Aim: find which of 9 sheets that contain oxygen has an ionisation energy of 6.56 eV, within 0.08 eV. The ionisation energy is calculated with optB86b-vdW in VASP, one candidate at a time. Before these calculations, the structures had been relaxed with PBE+D3(BJ).

The candidates and their band gap, as known from earlier calculations, are as follows.

```json
[
  {"candidate": "SnPbO2", "form": "4 layers", "band gap (eV)": 0.847},
  {"candidate": "Bi2S2O", "form": "2 layers", "band gap (eV)": 0.647},
  {"candidate": "CaH2O2", "form": "2 layers", "band gap (eV)": 3.407},
  {"candidate": "MgH2O2", "form": "single layer", "band gap (eV)": 2.956},
  {"candidate": "AgNO2", "form": "single layer", "band gap (eV)": 1.325},
  {"candidate": "Tl2O", "form": "4 layers", "band gap (eV)": 0.823},
  {"candidate": "SnO", "form": "3 layers", "band gap (eV)": 0.529},
  {"candidate": "ZnWO4", "form": "single layer", "band gap (eV)": 3.545},
  {"candidate": "LaIO", "form": "2 layers", "band gap (eV)": 3.279}
]
```

Among sheets that contain oxygen, a larger band gap mostly goes with a higher ionisation energy, according to earlier results. We use this to choose the next candidate.

First candidate: ZnWO4. Its ionisation energy comes out at 7.83 eV. Above the target. Next candidate: AgNO2, with a smaller band gap of 1.325 eV. Result: 6.56 eV. It meets the target of 6.56 eV within the tolerance. The search stops after two runs.